### Selection by minimum direct gap among crystals that contain antimony

Which of 16 crystals that contain antimony has a minimum direct gap of 3.3 eV, within 0.1 eV? To answer this, the minimum direct gap is computed for each candidate in turn, with r2SCAN in the unnamed code.

The candidates and their known mean atomic mass are listed below.

```
candidate        structure  mean atomic mass (u)
MgSb2O6           P4_2/mnm                    40
K4NbSbO6                P3                    39
SrBiSbO6              P312                    57
IrSb3                 Im-3                   139
AlGa4Sb5             I-4m2                    91
AlIn2Sb3              Imm2                   104
Al2GaInSbAs3            P1                    73
Ba2BiSbO6              R-3                    70
Al4SbAsP2               Pm                    46
NaCa2Sb3O10         P4/mmm                    39
AlGa3Sb4              Amm2                    90
Al5InSb6              P31m                    82
KSbO2                 R-3m                    48
BaSrCd4Sb4            P2/m                   116
HfRhSb        half-Heusler                   134
Al2Ga2Sb3As            R3m                    79
```

Among crystals that contain antimony, earlier calculations indicate that those with a higher mean atomic mass generally have a smaller minimum direct gap, and the selection was made on this basis.

Al5InSb6 is calculated first and gives 1.2 eV.

The result lies below the target, so K4NbSbO6, whose mean atomic mass is lower at 39 u, is calculated next. It yields 3.4 eV.

Its value lies within the tolerance, and it is thus the crystal sought.